Locating a desired longitudinal speed of sound among crystals that contain gallium

Here the aim was a longitudinal speed of sound of 6.5 km/s, within 0.1 km/s, among 13 crystals that contain gallium. Each candidate was calculated in turn at the MACE-MPA-0 level in MACE 0.3.16.

As a starting point, the following table gives the volume per atom of each candidate from earlier calculations.

```
candidate            volume per atom (Å³)
Ga3Fe3N4Cl4 (Imm2)                   15.2
MgScGaO4 (Imma)                      11.5
ScGa11Ge6O30 (P1)                    11.6
GaIn2As2P (Imm2)                     26.5
Ga4InSbP4 (R3m)                      23.7
ZnAlGaSe4 (I-4)                      25.2
AlGaSbAs (R3m)                       26.8
ScGa4In3O12 (C2/m)                   11.8
Sc3GaN4 (C2/m)                       11.0
AlGa2In2P5 (R3m)                     23.1
RbGaTe2 (P6_3/mmc)                   32.8
GaInP2 (P4/mmm)                      19.1
LiGa3As2Se2 (P-4m2)                  23.8
```

The choice of the next candidate was based on earlier results for crystals that contain gallium, in which a larger volume per atom mostly accompanies a lower longitudinal speed of sound.

1. We began with Sc3GaN4, whose longitudinal speed of sound comes out as 8.6 km/s.
2. Being too high, the value calls for a larger volume per atom. For AlGa2In2P5, with 23.1 Å³, the result is 5.6 km/s.
3. Following the linear estimate of about 19.5 Å³ for the volume per atom, the next candidate was GaInP2 (19.1 Å³), which yields 5.1 km/s.
4. For GaInP2, the value departs from the target despite the rule of thumb, showing that the volume per atom is not all that matters. We proceeded with the search. With the value below the target, we turned to ScGa11Ge6O30, whose volume per atom is smaller at 11.6 Å³, giving 6.5 km/s.

No other candidates were needed, because this crystal meets the target of 6.5 km/s within the tolerance.